### Exercise: screening crystals that contain aluminium by band gap

We look for a crystal with a band gap of 1.36 eV, give or take 0.09 eV, among 13 crystals that contain aluminium. The calculations use PBE+U in GPAW and are done for one candidate at a time. The structures were not relaxed with the same method: that step was done earlier with PBE.

We already know the mean atomic mass of all candidates:

| candidate | structure | mean atomic mass (u) |
|---|---|---|
| La2AlNiO6 | P4/mmm | 45.95 |
| AlCuO2 | R-3m | 30.63 |
| AlFeBi2O6 | P4/mmm | 59.68 |
| AlCuO2 | P6_3/mmc | 30.63 |
| AlCuO2 | P3m1 | 30.63 |
| La2AlFeO6 | P4/mmm | 45.66 |
| AlGaFeF9 | P3m1 | 26.96 |
| AlCuO2 | P4mm | 30.63 |
| AlGaCu2O4 | P-3m1 | 35.97 |
| AlInCu2O4 | P-3m1 | 41.61 |
| ScAlCu2O4 | P-3m1 | 32.88 |
| ScAlCu2O4 | P2/m | 32.88 |
| NbAlSn2O6 | P4/mmm | 45.33 |

For crystals that contain aluminium, earlier results suggest that the band gap tends to be smaller when the mean atomic mass is higher. We let this guide the search. Starting with AlFeBi2O6, we find a band gap of 0.00 eV. This is too low, so we turn to a crystal with a lower mean atomic mass: La2AlNiO6, with 45.95 u. It gives 0.00 eV. We are below the target, so we move to AlGaCu2O4, with a lower mean atomic mass of 35.97 u. Its result is 1.40 eV. This crystal meets the requirement, and we stop here after three runs.